Dependence of the Fermi velocity of ZrWSiN (R3m) on pressure

The search determines the pressure at which the Fermi velocity of ZrWSiN (R3m) reaches 3.548 ×10⁵ m/s to within 0.020 ×10⁵ m/s, using revPBE calculations in SIESTA 5.4.2. Before these calculations, the structures were relaxed with LDA. Values exist only at 0, 5, 10, 15 and 20 GPa, with no intermediate settings.

At 20 GPa the result is 3.994 ×10⁵ m/s. With the first run at the end of the range already too high, the remaining candidates lie on one side. Of these, 10 GPa comes next and gives 3.794 ×10⁵ m/s.

A linear estimate places the target at about -2.3 GPa. The run at the nearest setting, 0 GPa, yields 3.555 ×10⁵ m/s. This is within the tolerance of the target, and the search ends.